Picking one of the crystals of space group C222 that contain sulfur by its formation energy

Which of 8 crystals of space group C222 that contain sulfur has a formation energy of −1.3269 eV/atom, within 0.0400 eV/atom? We calculate the formation energy with MACE-MPA-0 in MACE 0.3.16, one candidate at a time.

Earlier calculations provide the volume per atom of every candidate, as listed here.

```
candidate   volume per atom (Å³)
Zn5Te2SeS2                 24.53
Zr2HfTiS8                  23.03
Si2GeS6                    28.84
Zr3HfS8                    23.86
Zr2HfGeS8                  24.36
Cd6TeSeS4                  28.47
Ge2BiSb3S8                 23.96
ZrHf2TiS8                  22.75
```

When choosing among crystals of space group C222 that contain sulfur, it helps that a larger volume per atom has mostly gone with a higher formation energy in earlier results for such crystals. We let this guide the search.

1. The search opens with Zr2HfGeS8, whose calculated formation energy is −1.0381 eV/atom.
2. The result is above the target. We therefore move to a smaller volume per atom and try Zr2HfTiS8 (23.03 Å³), which gives −1.3430 eV/atom.

This is the crystal that meets the target, found after two runs.